Which of 9 crystals that contain antimony has a minimum direct gap of 0.956 eV, within 0.060 eV? The minimum direct gap is calculated for one candidate at a time, with PBEsol in VASP 6.6.1. The crystal structures were relaxed beforehand with another method, PBE.

For each candidate, the known mean atomic mass is shown in the table.

\begin{tabular}{lrr}
\hline
candidate & structure & mean atomic mass (u) \\
\hline
KSbO3 & R-3 & 41.77 \\
Au2BiSbSe4 & Cc & 130.07 \\
Au2BiSbS4 & Cc & 106.61 \\
Al3SbAs2 & I-4m2 & 58.76 \\
Al5SbAs3P & Imm2 & 51.24 \\
Al6BiSb5 & P-4m2 & 81.64 \\
Li3Sb & Fm-3m & 35.65 \\
Al5BiSb4 & I-4m2 & 83.09 \\
Al2SbAs & P3m1 & 62.66 \\
\hline
\end{tabular}

Among crystals that contain antimony, a higher mean atomic mass mostly goes with a smaller minimum direct gap. This follows from earlier results and guides the search. For Al5SbAs3P, the first candidate, the calculated minimum direct gap is 1.028 eV. The result is above the target. The next choice is Al3SbAs2, with a higher mean atomic mass of 58.76 u. It gives 1.020 eV. Joining the last two results by a straight line points to a mean atomic mass near 118.92 u. Au2BiSbSe4 is nearest among those left, with 130.07 u, and gives 0.995 eV. This crystal is the one we looked for. The search ends here.